Finding the biaxial strain in the (001) plane that gives MgGa2Se2S2 (C2) a specified density

This problem asks for the biaxial strain in the (001) plane that brings the density of MgGa2Se2S2 (C2) to 3.914 g/cm³, within 0.007 g/cm³. Each run is a PBEsol calculation in VASP 6.6.1. Calculations can be carried out only at the following settings: 0, +0.75, +1.5 and +2.25 %.

Starting at 0 %, the calculation gives 3.931 g/cm³.

The result so far is too high, and since stretching a crystal usually lowers its density, the setting +0.75 % is the appropriate next step. It gives 3.894 g/cm³.

Since 0 % and +0.75 % are adjacent settings whose results enclose the target of 3.914 g/cm³, and neither lies within the tolerance, no suitable setting exists. The best available is 0 %, giving 3.931 g/cm³. A linear estimate between the two results puts the target at about +0.34 %.